Which thickness of a hydrogen-capped film with (001) faces puts the band gap of Si (diamond) at 1.81 eV, within 0.07 eV? Calculations with HSE06@PBE in GPAW 26.7.0 settle it. All structures had been relaxed with PBEsol before these runs. Runs are only available at 5.4, 10.9, 16.3 and 21.7 Å.

First run at 5.4 Å, result 2.72 eV.

The value from the first run, at the edge of the available settings, is too high. That leaves one direction only, and 10.9 Å gives 1.82 eV.

That is close enough, so the search stops after two runs.